Which of 9 crystals of two elements has a density of 14.95 g/cm³, within 0.50 g/cm³? We calculate the density for one candidate at a time with LDA in Quantum ESPRESSO.

The table gives the known mean atomic mass of each candidate.

| candidate | structure | mean atomic mass (u) |
|---|---|---|
| HgSb | Pbca | 161.2 |
| LiF | rock salt | 13.0 |
| ScH2 | fluorite | 15.7 |
| WMo4 | Fmmm | 113.5 |
| ZrW2 | cubic Laves | 153.0 |
| YZn5 | P6/mmm | 69.3 |
| TaAl3 | I4/mmm | 65.5 |
| TiSi | CsCl type | 38.0 |
| CuHg3 | Cu3Au type | 166.3 |

A guide for crystals of two elements: when the mean atomic mass is higher, the density is mostly higher. Earlier results show this.

The first calculation, for TaAl3, gives a density of 7.16 g/cm³. This lies below the target. We move to a higher mean atomic mass and pick CuHg3 (166.3 u). It gives 15.10 g/cm³. That matches the target of 14.95 g/cm³. The search ends here.